For TaFeP2I2 (P-6m2), a strain normal to the plane of −0.103 % is wanted, within 0.020 %. The biaxial strain in the (0001) plane that gives it is found from PBE+D3(BJ) calculations in VASP. The runs are limited to -1.6, -0.8, +0.8 and +1.6 %.

A first run at −0.8 % gives 0.088 %.

The present value is too high. The side to search is set by a known relation: a crystal that is stretched in a plane usually gets thinner across it. Accordingly +1.6 % is used. It yields −0.183 %.

From a linear estimate, the target is expected near +0.89 %. So +0.8 % is used, as the closest setting. The result is −0.108 %.

The result is close enough to −0.103 %, and the search is complete.